Using PBEsol in VASP, we calculate the product of resistivity and mean free path of 8 crystals of the Cu3Au type that contain lead one after the other until one of them comes within 0.500 ×10⁻¹⁶ Ω m² of 9.546 ×10⁻¹⁶ Ω m². The candidates and their volume per atom, as known from earlier calculations, are these:

```
candidate  volume per atom (Å³)
NaPb3                     28.50
Al3Pb                     20.68
CaPb3                     28.81
LaPb3                     29.07
YPb3                      27.77
KPb3                      30.68
K3Pb                      44.53
AlPb3                     27.58
```

For crystals of the Cu3Au type that contain lead, earlier calculations show that the product of resistivity and mean free path is mostly larger where the volume per atom is larger. We made use of this trend when choosing candidates.

1. Our first candidate, CaPb3, gives a product of resistivity and mean free path of 21.279 ×10⁻¹⁶ Ω m².
2. Too high, so we move to a smaller volume per atom. The candidate Al3Pb has 20.68 Å³ and gives 5.928 ×10⁻¹⁶ Ω m².
3. The result is below the target. We therefore pick AlPb3, whose volume per atom is larger at 27.58 Å³, and obtain 8.407 ×10⁻¹⁶ Ω m².
4. The last result falls short, so we go to NaPb3, where the volume per atom is larger (28.50 Å³). The calculation gives 9.567 ×10⁻¹⁶ Ω m².

NaPb3 gives 9.567 ×10⁻¹⁶ Ω m² and meets the target after four runs.